The question is which of 11 crystals that contain iodine has a density of 2.766 g/cm³, within 0.300 g/cm³. The density is calculated for one candidate at a time with PBE in VASP. Each candidate's mean atomic mass is known beforehand and shown below.

```
candidate    structure  mean atomic mass (u)
K3SbI            Pm-3m                  73.2
Sc3I2            P-3m1                  77.7
Be2I             P-4m2                  48.3
Na2IF             R-3m                  48.0
PrW2I2          P4/mmm                 152.5
BaHgI4            P2/m                 140.9
Si6I             Pm-3m                  42.2
CsI        zinc blende                 129.9
CrI          CsCl type                  89.4
W2I               Immm                 164.9
ScGaSI2         P4/mmm                  80.1
```

Earlier results for crystals that contain iodine suggest that a higher mean atomic mass usually goes with a higher density, and we use that to guide the choice.

Starting with Na2IF, the calculated density is 3.441 g/cm³.

Too high, so the next choice is Si6I, whose mean atomic mass is lower at 42.2 u. The result is 2.534 g/cm³.

With this result the crystal counts as a match for 2.766 g/cm³, and no further candidates need to be checked.